The task is to find the share of S replaced by Te at which PbS (rock salt) has a bulk modulus of 50.4 GPa, within 0.6 GPa. Each trial is a MACE-MPA-0 calculation in MACE. Only the settings 0, 25, 50, 75 and 100 % can be computed. Intermediate values are not available.

At 100 % the calculation gives 38.5 GPa.

With the first run made at a limit of the range and its value too low, settings on only one side are left for consideration. 50 % is selected next. The result is 41.0 GPa.

Not far enough yet, although the direction is right. A run further on, at 25 %, returns 44.9 GPa.

The direction was correct but the distance too small, so 0 % comes next, giving 50.0 GPa.

This is within the tolerance, so the search stops here.

The table that follows lists each run in turn, in the order in which it was made.

```
share replaced (%)  bulk modulus (GPa)
100                               38.5
50                                41.0
25                                44.9
0                                 50.0
```